For EuTiO3 (cubic perovskite), the biaxial strain in the (110) plane is varied until the volume per atom reaches 12.018 Å³ within 0.030 Å³, with each run calculated by PBEsol in VASP 6.6.1. The choice is limited to -2.4, -1.2, 0, +1.2 and +2.4 %, because runs were possible only at these settings.

We start at 0 %, which gives 11.671 Å³. Up to this point the value was too low. It is known that stretching a crystal usually gives it more volume, so the search moved to +2.4 % and obtained 12.024 Å³. With 12.024 Å³ at +2.4 %, the target is met after two runs.